Runs at different values of the biaxial strain in the (0001) plane were performed with PET-OMAD-S+D3(BJ) in UPET in order to bring the volume per atom of ZnCdSe2 (R3m) to 24.061 Å³, within 0.040 Å³. Runs can be carried out at -1, 0, +1 and +2 % and at no other settings.

Starting at 0 %, the calculation yields 24.377 Å³.

It is known that stretching a crystal usually gives it more volume. With the value so far too high, -1 % was therefore calculated next, giving 24.084 Å³.

The target value, 24.061 Å³, is thus reached within the tolerance, and the search was stopped.